TaS2 (R3m): adjusting the biaxial strain in the (0001) plane to reach a set volume per atom

Problem: at which biaxial strain in the (0001) plane does the volume per atom of TaS2 (R3m) reach 18.6 Å³, within 0.1 Å³? We answer this with rev-vdW-DF2 calculations in CP2K. Calculations are available only at the following settings: -2, -1, 0, +1 and +2 %.

Starting at 0 %, the calculation yields 19.2 Å³. Physics tells us that stretching a crystal usually gives it more volume. With the current value too high, the search moves to -2 %, which gives 18.5 Å³.

With this result inside the tolerance, the search ends after two runs. Between the runs, an interpolation puts exactly 18.6 Å³ at roughly -1.71 %.